Runs with r2SCAN+D4 in VASP 6.6.1 are used to find the volume per atom that brings the pressure of KF (rock salt) to -1.3 GPa, within 0.1 GPa. The choice is limited to 18.298, 18.671, 19.044, 19.109 and 19.418 Å³, since runs are possible only there.

The first run, at 18.298 Å³, gives 0.8 GPa. The value so far is too high. Since a smaller volume means a higher pressure, the next setting is 19.044 Å³, which gives -0.7 GPa. By a straight line through the last two points the target lies at about 19.342 Å³. The run at 19.418 Å³, nearest to it, gives -1.3 GPa. That lies close enough to the target of -1.3 GPa, and the search stops here.